The aim is to find, among 16 crystals that contain oxygen, one with a Debye temperature of 281.28 K, within 20.00 K. Candidates are calculated one at a time with MACE-MPA-0 in MACE. The mean atomic mass of each candidate is already known and is listed below.

| candidate | mean atomic mass (u) |
|---|---|
| Na4GeO3 (Cc) | 27 |
| MgAl4CuO8 (F-43m) | 23 |
| BaSr2Hf3O9 (P4/mmm) | 66 |
| KHf2BiO6 (P4/mmm) | 70 |
| TiNbO4 (P-42_1m) | 34 |
| BaYAu2O5 (P4/mmm) | 78 |
| TiSiSnO6 (P1) | 32 |
| Sr2NbAlO6 (P4/mmm) | 39 |
| Li4ZnGeO4 (C2/m) | 23 |
| ZnCdSn2O4 (Pm) | 60 |
| In2CuGeO6 (P-6m2) | 46 |
| Hf2SiGeO8 (I-4) | 49 |
| Ca2ZrTaO6 (P4/mmm) | 45 |
| ZnTe2O5 (Pbcn) | 50 |
| Bi4TeSO4 (Cmmm) | 106 |
| SnSiO4 (Pmmm) | 35 |

The choice is guided by earlier results for crystals that contain oxygen: those with a higher mean atomic mass mostly have a lower Debye temperature. First, ZnCdSn2O4 is calculated, giving 209.30 K. Since the result is too low, ZnTe2O5 is chosen for its lower mean atomic mass (50 u). It gives 285.85 K. The target of 281.28 K is met by ZnTe2O5, with 285.85 K, after two runs.